At which pressure does the volume per atom of NaBr (rock salt) reach 26.1 Å³, within 0.1 Å³? Calculations with PET-OMAD-S in UPET answer this. Only the values 0, 0.5, 1, 1.5 and 2 GPa can be sampled in the calculations.

The starting point is 1.5 GPa. It gives 24.5 Å³.

The value so far is too low. We know that pressure lowers the volume per atom. The next run therefore used 0.5 GPa. It gave 25.5 Å³.

A linear estimate from the last two runs puts the target near -0.10 GPa. The closest setting is 0 GPa. It gives 26.1 Å³.

This result lies close enough to the target of 26.1 Å³. The search stops after three runs.